Target effective hole mass within a set of crystals that contain sulfur

This section searches 8 crystals that contain sulfur for one with an effective hole mass of 1.77 mₑ within 0.05 mₑ. Each candidate's effective hole mass is calculated in turn with PBEsol+D3(BJ), using SIESTA. Note on method: the structures were relaxed with PBE ahead of, and independently of, the calculations reported here. Earlier calculations give the following values of band gap for the candidates.

```
candidate    structure  band gap (eV)
CsAgH4SO5           Cm            3.0
Na4SiGeS4O2         Cm            2.4
AlAgSeS             Cc            1.5
Zn5CdSeS5         P3m1            1.3
Na4SiGeS6           Cm            2.2
Na4SiGeS5O          Cm            2.1
ZnS             P6_3mc            2.2
InPS4              I-4            2.3
```

Among crystals that contain sulfur, a larger band gap has mostly gone with a larger effective hole mass in earlier results. This trend is used to choose which candidate to try.

1. The search starts with Zn5CdSeS5, which gives 0.43 mₑ.
2. With the value below the target, a candidate with a larger band gap is needed, and AlAgSeS (1.5 eV) gives 0.50 mₑ.
3. This is too low, so a crystal with a larger band gap comes next: Na4SiGeS5O, whose band gap is 2.1 eV. It gives 1.25 mₑ.
4. Drawing a straight line through the two latest results gives a band gap of about 2.5 eV. Na4SiGeS4O2, with 2.4 eV, is the nearest of those remaining and gives 1.77 mₑ.

This meets the target of 1.77 mₑ to within tolerance, and the search among the crystals ends.